This search looks for the biaxial strain in the (0001) plane that brings the density of GaS (P6_3/mmc) to 4.011 g/cm³, within 0.009 g/cm³, using MACE-MPA-0+D3(BJ) in MACE 0.3.16. The settings open to us are limited to -2.25, -1.5, -0.75 and 0 %.

Starting at -1.5 %: 3.946 g/cm³. Stretching a crystal usually lowers its density. With the current value too low, that points to -2.25 %, which gives 4.007 g/cm³. Close enough to 4.011 g/cm³, and the search stops here.